This part searches for a value of the biaxial strain in the (0001) plane that brings the volume per atom of HgCdSe2 (R3m) to 27.402 Å³. Results within 0.040 Å³ count as a match. The method is LDA, and the program is SIESTA 5.4.2. The set of possible settings is -3, -2, -1 and 0 %, and no others can be run.

A first run is made at -3 %. It gives 27.158 Å³. So far the result is too low. Since stretching a crystal usually gives it more volume, the next setting should be -2 %. The run with -2 % gives 27.416 Å³. This value is close enough to 27.402 Å³. No further runs are needed.